To find the share of Cl replaced by I that brings the maximum atomic spin moment of CrCl3 (single layer) to 2.805 μB (within 0.007 μB), I ran a series of PBE calculations with Quantum ESPRESSO. The choice is limited to 0, 16.7, 66.7, 83.3 and 100 %, so any answer has to be one of those.

Starting at 0 %, the run gives 2.685 μB. Since the opening run sat at an extreme of the available settings and fell short, there is only one direction left to go. The next choice is therefore 66.7 %, which gives 2.788 μB. A linear estimate from the last two runs says about 78 %. So the next run is at 83.3 %, the nearest available, giving 2.805 μB. The result is within the tolerance around the target, which ends the search after three runs.

The table below lists every run from above in the order it was carried out.

| share replaced (%) | max. spin moment of an atom (μB) |
|---|---|
| 0 | 2.685 |
| 66.7 | 2.788 |
| 83.3 | 2.805 |